Searching among crystals of four elements for a chosen minimum direct gap

The aim is to find which of 11 crystals of four elements has a minimum direct gap of 2.1 eV, within 0.1 eV. The minimum direct gap is calculated with RPBE in GPAW, one candidate at a time. The calculations start from structures that had previously been relaxed with LDA.

For all candidates, the mean atomic mass is known in advance, as shown below.

| candidate | structure | mean atomic mass (u) |
|---|---|---|
| Zn5CdHg2Te8 | Pm | 116.33 |
| YAlGa2N4 | Pm | 38.92 |
| ZrTiSn2O6 | P4mm | 47.25 |
| Al2In2As3P | Pm | 67.42 |
| ZrTiPb2O6 | P4mm | 64.95 |
| Ba2ZrTiO6 | P4/mmm | 50.97 |
| Sr2ZrTiO6 | P4mm | 41.03 |
| ScAl2BiO6 | I-42m | 40.39 |
| Zn5CdHg2S8 | Pm | 68.56 |
| ZrTiGe2O6 | P4mm | 38.03 |
| GaIn7As2P6 | Pm | 75.57 |

The search is guided by a trend seen in earlier results for crystals of four elements, where a higher mean atomic mass mostly comes with a smaller minimum direct gap.

For Al2In2As3P, the first candidate, the result is 1.1 eV.

The result lies below the target, so the next choice is YAlGa2N4, with a lower mean atomic mass of 38.92 u. This gives 2.3 eV.

Joining the last two results with a straight line points to a mean atomic mass of about 43.67 u. Among those still untried, Sr2ZrTiO6 (41.03 u) is nearest, and its result is 2.4 eV.

The result for Sr2ZrTiO6 moved away from the target, contrary to the rule of thumb, so the mean atomic mass is evidently not all that counts. The search continues. To bring the value down toward the target, we move to a higher mean atomic mass with Ba2ZrTiO6, whose mean atomic mass is 50.97 u. Its result is 2.1 eV.

This crystal is therefore the one that was looked for, and the search ends here.